For Zr (P6/mmm), the aim is a surface energy of 1.49 J/m², within 0.01 J/m². The question is what thickness of a film with (0001) faces gets there, and SevenNet-0 calculations in SevenNet answer it. The search is confined to 5.2, 8.3, 11.4 and 14.5 Å, as these are the only settings at which runs can be made.

A first calculation is made at 14.5 Å. It returns 1.61 J/m². With the first run at a limit of the range and its value too high, the remaining candidates all lie on one side. Trying 8.3 Å next gives 1.51 J/m². The last step went the right way but not far enough, so the next run goes further, to 5.2 Å. It gives 1.49 J/m². With that, the target of 1.49 J/m² is met within the tolerance after three runs.